### ScN (zinc blende): share of Sc replaced by In required for a given lattice parameter a

We look for the share of Sc replaced by In at which ScN (zinc blende) has a lattice parameter a of 4.8911 Å, within 0.0040 Å. The runs use SCAN in VASP. Admissible settings: 0, 25, 75 and 100 %. No intermediate values can be computed.

The search begins at 100 %, where the value is 4.9926 Å. The first run lies at a limit of the range, and its result is too high. Only one direction is left. The run at 25 % gives 4.8999 Å. The value moved toward the target but did not reach it. Going further, to 0 %, gives 4.8802 Å. Result: no setting is within the tolerance. The target 4.8911 Å is bracketed by the neighbours 0 % and 25 %, but both miss it. Closest: 25 %, with 4.8999 Å. Linear estimate for the target: about 14 %.